# Search over pressure for a target density of YNi4B (P6/mmm)

The question addressed was at what pressure the density of YNi4B (P6/mmm) would be 7.84 g/cm³, with a tolerance of 0.02 g/cm³. It was answered by a series of PBEsol calculations in Quantum ESPRESSO 7.5. The calculations were restricted to 0, 2.5, 5, 7.5 and 10 GPa, and no other settings were available.

Starting at 0 GPa, the calculation gave a value of 7.73 g/cm³. The current value was too low, and because pressure raises the density, the search turned to the side this implied. At 5 GPa the result was 7.94 g/cm³.

A linear estimate put the target at approximately 2.6 GPa. The closest setting that could be used was 2.5 GPa, where the result was 7.84 g/cm³. This value satisfied the tolerance set for the target, and the search finished after three runs in total.